Using r2SCAN in VASP 6.6.1, we look for the biaxial strain in the (010) plane at which Ag2PdO2 (Immm) reaches a density of 8.57 g/cm³, allowing 0.02 g/cm³ either way. The available settings are -2, -1, 0, +1 and +2 %, and no others can be run.

Our first run is at 0 %, with a result of 8.62 g/cm³.

The value so far is too high. Since stretching a crystal usually lowers its density, the next setting to try is +2 %, and it gives 8.41 g/cm³.

The target lies between the results at 0 % and +2 %, so we try +1 %, which lies between them. It gives 8.51 g/cm³.

No setting hits the target here. 0 % and +1 % sit next to each other and their results bracket 8.57 g/cm³, yet both miss the tolerance. The nearest one is 0 %, at 8.62 g/cm³, and interpolating linearly between them puts the target at roughly +0.5 %.